The question here is which strain along [1-100] under uniaxial stress gives GaSe (R3m) a volume per atom of 24.757 Å³, within 0.010 Å³. I calculated it with r2SCAN+D3(BJ) in VASP. The only settings available for runs are 0, +0.8, +1.6 and +2.4 %.

First run: +1.6 %, result 24.710 Å³. The result so far is too low. Since stretching a crystal usually gives it more volume, I moved to +2.4 %, which gives 24.783 Å³. The two neighbouring settings +1.6 % and +2.4 % enclose the target of 24.757 Å³, but both results miss it by more than the tolerance. The best I have is +2.4 %, which gives 24.783 Å³. By linear interpolation, the target would sit at about +2.12 %.